# Search among crystals of space group R3 that contain silicon for a specified longitudinal speed of sound

A crystal with a longitudinal speed of sound of 5.91 km/s, within a tolerance of 0.10 km/s, is sought among 12 crystals of space group R3 that contain silicon. Calculations are performed one crystal at a time, with MACE-MPA-0 in MACE. The mean atomic mass of each candidate is already known and is listed below.

```
candidate   mean atomic mass (u)
Fe8Si7Ge                   44.75
Co8Si7Ge                   46.29
Si3Ge3N8                   29.59
Ni3PdSi4                   49.35
Mg2SiGeO6                  24.53
Hf3Si3N8                   52.27
Mg2HfSiO6                  35.12
Pd3PtSi4                   78.34
Co3PdSi4                   49.44
Si5Ge2SnC4                 37.70
Ru4Si3C                    62.57
Zn2SiSnO6                  37.35
```

The choice of candidates is guided by earlier results for crystals of space group R3 that contain silicon, in which a higher mean atomic mass mostly goes with a lower longitudinal speed of sound.

The search begins with Ru4Si3C, giving 5.61 km/s. To bring the value up, the next pick had a lower mean atomic mass. It was Hf3Si3N8, whose mean atomic mass was 52.27 u, and the result was 5.88 km/s. With this result inside the tolerance, the search among the crystals was concluded after two runs.